# Longitudinal speed of sound among crystals of four elements

Among 12 crystals of four elements, the one sought has a longitudinal speed of sound of 2.92 km/s, allowing 0.10 km/s. Its longitudinal speed of sound is obtained candidate by candidate with r2SCAN+rVV10 in VASP 6.6.1. Known values of mean atomic mass for all candidates are listed below.

| candidate | structure | mean atomic mass (u) |
|---|---|---|
| YAlIn2N4 | P2/m | 50.19 |
| MgCdHgSe3 | P3m1 | 95.70 |
| AlGaBiP | Pmm2 | 84.16 |
| Ba2ZrPbO6 | I4/m | 66.91 |
| Sc2GaInN4 | Cmmm | 41.31 |
| AlGaTl2Se4 | I-42m | 102.67 |
| InBSbP | R3m | 69.59 |
| MgCdHgS3 | P3m1 | 72.25 |
| In4AsPN2 | P-42m | 74.15 |
| BaGaO2F | P4/mmm | 51.61 |
| Ba2NiMoO6 | Fm-3m | 52.53 |
| Al2In2SbP3 | Pm | 62.29 |

In earlier results for crystals of four elements, crystals whose mean atomic mass is higher mostly had a lower longitudinal speed of sound. The search follows this rule within the family.

1. The search opens with Sc2GaInN4, whose longitudinal speed of sound comes out as 7.95 km/s.
2. With the result too high, AlGaTl2Se4 is chosen for its higher mean atomic mass of 102.67 u. It returns 2.97 km/s.

This is the crystal the search was looking for, found after two runs.